Among 10 crystals that contain tantalum, I'm looking for one whose density comes to 5.381 g/cm³, within 0.400 g/cm³. Method: MACE-MPA-0 in MACE, one candidate per run. For reference, the mean atomic mass of each candidate, known beforehand:

| candidate | structure | mean atomic mass (u) |
|---|---|---|
| TiTaWN3 | P-62m | 76 |
| Ti4TaAl9Mo2 | Pmmm | 50 |
| TaPtGe | P4/nmm | 150 |
| Ta3W2C5 | Immm | 97 |
| Ta2NbVC2N2 | P3m1 | 70 |
| ZrTiTaV | Pmm2 | 93 |
| Ca2TaSnO6 | P4/mmm | 48 |
| TaNbSb2 | Imm2 | 129 |
| TaNbP2 | C2/m | 84 |
| Ta4Co2WMo | P4/mmm | 140 |

Earlier results for crystals that contain tantalum show that those with a higher mean atomic mass mostly have a higher density as well. That guides which candidate to try.

1. The first run is for TaPtGe: 14.478 g/cm³.
2. The result is above the target, so the next candidate should have a lower mean atomic mass. Ti4TaAl9Mo2 has 50 u and comes out at 5.319 g/cm³.

That matches the target of 5.381 g/cm³, and the search is done after two runs.